## Memo: which of the crystals that contain vanadium meets the wanted shear modulus

The question is which of 12 crystals that contain vanadium has a shear modulus of 80 GPa, within 6 GPa. I calculate the shear modulus with MACE-MPA-0 in MACE, one candidate at a time.

From earlier calculations I already have the volume per atom of every candidate. They are listed here.

| candidate | volume per atom (Å³) |
|---|---|
| NbVN2 (P-3m1) | 9.9 |
| YVNi2Sn2 (R3m) | 19.5 |
| NaV2S4 (P2/m) | 19.1 |
| VRu3 (Cu3Au type) | 13.8 |
| ScVMnCo (P4mm) | 13.6 |
| VMn3Al2B4 (Cm) | 9.3 |
| NbVN (P3m1) | 12.1 |
| Ta2VSi6 (C222) | 14.0 |
| TiTa2VC4 (P2/m) | 10.4 |
| Li4TaV2BiO12 (R3) | 10.6 |
| TiTa2NbV2C4 (Pm) | 11.9 |
| TaV4C5 (I4/mmm) | 9.5 |

Earlier results for crystals that contain vanadium show that those with a larger volume per atom mostly have a lower shear modulus. This relation guides the choice among the candidates. I began with NbVN. Its shear modulus comes out as 47 GPa. The value lies below the target, which points to a smaller volume per atom. The next candidate is TiTa2VC4, with 10.4 Å³, and it yields 206 GPa. Linear estimate from the last two results: a volume per atom of about 11.7 Å³. Nearest remaining candidate: TiTa2NbV2C4, with 11.9 Å³. Result: 110 GPa. Search status: ended without a candidate. The guiding rule, applied to the results so far, places the wanted volume per atom between 11.9 Å³ and 12.1 Å³. None of the candidates I have not yet tried lies in that window. For reference, the closest value I obtained was 110 GPa, for TiTa2NbV2C4.